This section searches for the biaxial strain in the (0001) plane that gives Si2GeSn (P31m) a mean nearest-neighbour distance of 2.4299 Å, with a tolerance of 0.0010 Å. All runs use SevenNet-0, as implemented in SevenNet. The available settings are limited to -3, -2, -1 and 0 %.

The search begins at 0 %, with a result of 2.4445 Å. So far the value is too high. The next setting, −2 %, is chosen on the side indicated by the fact that stretching a crystal usually moves its atoms apart, and it gives 2.4294 Å.

This meets the target of 2.4299 Å within the tolerance, and no further runs are needed. By interpolation, the setting for exactly 2.4299 Å is about −1.93 %.